Which of 10 crystals that contain nitrogen has a minimum direct gap of 1.01 eV, within 0.09 eV? We calculate the minimum direct gap for one candidate at a time with rev-vdW-DF2 in VASP.

Earlier calculations provide the formation energy for all candidates, as listed here.

```
candidate,structure,formation energy (eV/atom)
AlN,wurtzite,-1.60
AlB2N3,P6_3/mcm,-1.12
Ge2BrN,Pmn2_1,-0.19
B5SbN6,Cm,-0.96
Ge2NF,Aem2,-0.47
AlBN2,Aem2,-1.10
ScGa2BN4,P3m1,-0.65
GaB5P2N4,Cm,-0.36
ScAlBN3,P3m1,-0.94
B8SbN7,Fmm2,-0.41
```

Among crystals that contain nitrogen, a higher formation energy mostly goes with a smaller minimum direct gap. Earlier results show this, and the search uses it. The search begins with B8SbN7, which gives 1.31 eV. This is too high. So a crystal with a higher formation energy is next: GaB5P2N4, with -0.36 eV/atom. It gives 1.42 eV. The result for GaB5P2N4 does not follow the rule of thumb. So formation energy does not explain everything. The search continues. Since the value lies above the target, we choose a higher formation energy and calculate Ge2BrN (-0.19 eV/atom), which gives 1.06 eV. This crystal is the match. The search took three runs.